Finding the biaxial strain in the (001) plane that gives Si5GeC4 (Cm) a chosen mean nearest-neighbour distance

For Si5GeC4 (Cm), a mean nearest-neighbour distance of 1.955 Å is targeted, with a tolerance of 0.001 Å. The biaxial strain in the (001) plane is varied, and each setting is calculated with PET-OMAD-S in UPET. Only the settings 0, +0.8, +1.6 and +2.4 % are accessible in the calculations.

A first calculation is made at 0 %. It yields 1.937 Å. The last result was too low. The correction follows from the fact that stretching a crystal usually moves its atoms apart. The next run was made at +0.8 %. This gave 1.944 Å.

Drawing a straight line through the last two points places the target near +2.06 %. At +2.4 %, the nearest setting, the result is 1.957 Å. The target falls between the values obtained at +0.8 % and +2.4 %. A run at +1.6 %, which lies in between, gives 1.952 Å. The search ends without a setting that meets the target. The results for the neighbouring settings +1.6 % and +2.4 % enclose the target of 1.955 Å. Both lie outside the tolerance. The better of the two is +2.4 %, which gives 1.957 Å. Interpolating linearly between them gives about +2.08 % for the target.